Calculations with revPBE in GPAW are made for one candidate at a time to find which of 8 crystals of space group R3 has a band gap of 4.39 eV to within 0.10 eV. All structures were first relaxed with PBE and then used as input.

The known mean atomic mass of each candidate is listed below.

| candidate | mean atomic mass (u) |
|---|---|
| ZrHfMo4N6 | 61 |
| NaLiHfWO6 | 49 |
| Cd2GeSnO6 | 51 |
| NbMn2AlS6 | 42 |
| Li7TaO6 | 23 |
| Co4Si3Ge | 49 |
| Ga3InO6 | 42 |
| Zr3Si3N8 | 34 |

In earlier results for crystals of space group R3, mean atomic masses and band gaps mostly moved in opposite directions: a higher mean atomic mass, a smaller band gap. This trend guides the selection here. Starting with NbMn2AlS6, the calculated band gap is 0.00 eV. Since the result is below target, Li7TaO6 is chosen for its lower mean atomic mass of 23 u. It gives 4.46 eV. The search ends here with this crystal. Total: two runs.